## Which biaxial strain in the (0001) plane gives BaSr2P2O8 (R-3m) the wanted band gap

Here is how I found the biaxial strain in the (0001) plane at which BaSr2P2O8 (R-3m) has a band gap of 4.880 eV, to within 0.020 eV. All runs were done with PBE in Quantum ESPRESSO 7.5. Runs are possible only at 0, +1.5, +3 and +4.5 %, so that is the set of settings to choose from.

The first run, at +1.5 %, gave 5.207 eV. This was above the target, but with only one run I could not tell which direction to take, so I tried 0 % next and got 5.349 eV.

From a linear estimate based on the last two runs, the target should lie near +5.0 %, so I went to the nearest available setting, +4.5 %, and got 4.874 eV. Since this lies within the tolerance, the search was complete after three runs.